## Screening crystals of four elements for a target maximum zone-centre phonon frequency without LO shift

The task is to identify, among 13 crystals of four elements, a crystal whose maximum zone-centre phonon frequency without LO shift equals 226.9 cm⁻¹ within 20.0 cm⁻¹. Calculations are performed with LDA in GPAW 26.7.0 for one candidate at a time. For every candidate the mean atomic mass is known in advance, and it is given in the table below.

```
candidate   structure  mean atomic mass (u)
RbNaPb2Br6     P4/mmm                100.23
CrAgTeSe          R3m                 91.61
TlBiTeSe          R3m                154.98
LiZrSiP        P4/nmm                 39.31
CaYGeH          P-6m2                 50.66
Al4SbAs2P       P-42m                 51.31
In4SbAs2P       P-42m                 95.23
CsRbMgSe2       P-4m2                 80.12
Al2GaSbAs2       P3m1                 65.88
CsNaMgSe2       P-4m2                 67.63
ZrTaCN         P4/mmm                 74.55
AlIn2As2P          Cm                 72.91
ZnCdTeSe         P3m1                 96.09
```

For crystals of four elements, earlier results indicate that a higher mean atomic mass mostly comes with a lower maximum zone-centre phonon frequency without LO shift, so the next candidate is picked accordingly.

As the first candidate we take AlIn2As2P. Its maximum zone-centre phonon frequency without LO shift comes out at 415.9 cm⁻¹. To bring the value down toward the target, a crystal with a higher mean atomic mass is chosen next: In4SbAs2P, at 95.23 u, which gives 294.1 cm⁻¹. The straight line through the last two results hits the target near 107.54 u in mean atomic mass. Of the crystals left, RbNaPb2Br6 is nearest, with 100.23 u. It comes out at 172.9 cm⁻¹. Because the last result is too low, we move to ZnCdTeSe, whose mean atomic mass of 96.09 u is lower. The calculation yields 193.0 cm⁻¹. In total, four runs were carried out, and the search ends without locating the wanted crystal. From the trend in the results and the guiding rule, its mean atomic mass ought to lie between 95.23 u and 96.09 u, but the remaining candidates all fall outside this window. The nearest value found belongs to ZnCdTeSe and amounts to 193.0 cm⁻¹.